# The density of Zr3Al3C5 (P6_3/mmc) as a function of biaxial strain in the (10-10) plane

At which biaxial strain in the (10-10) plane does the density of Zr3Al3C5 (P6_3/mmc) come to 5.184 g/cm³, within 0.020 g/cm³? We answer this with r2SCAN calculations in VASP 6.6.1. Runs are available at -4.5, -3, -1.5 and 0 % and at no other setting.

At 0 %, the first calculation yields 5.135 g/cm³. The value so far is too low. Since stretching a crystal usually lowers its density, the search moves to -1.5 %, which gives 5.253 g/cm³. No available setting meets the tolerance. The neighbouring settings -1.5 % and 0 % bracket the target of 5.184 g/cm³, yet both miss it. Of the two, 0 % comes closest at 5.135 g/cm³. Linear interpolation places the target at about -0.6 %.